BaCaTi2O6 (P4/mmm): strain along [001] under uniaxial stress needed for a given mean nearest-neighbour distance

At which strain along [001] under uniaxial stress does BaCaTi2O6 (P4/mmm) have a mean nearest-neighbour distance of 2.1145 Å? Tolerance 0.0007 Å. Runs use PBEsol in the unnamed plane-wave code. Settings are limited to -2, -1, 0, +1 and +2 %. Other values cannot be run.

Initial setting 0 %. Got 2.1114 Å. +2 % is next, because stretching a crystal usually moves its atoms apart and the value so far is too low. It gives 2.1164 Å. By a straight line through the last two points, the target lies at about +1.2 %. The run at +1 %, the closest setting available, gives 2.1146 Å. Close enough to 2.1145 Å. Search done after three runs.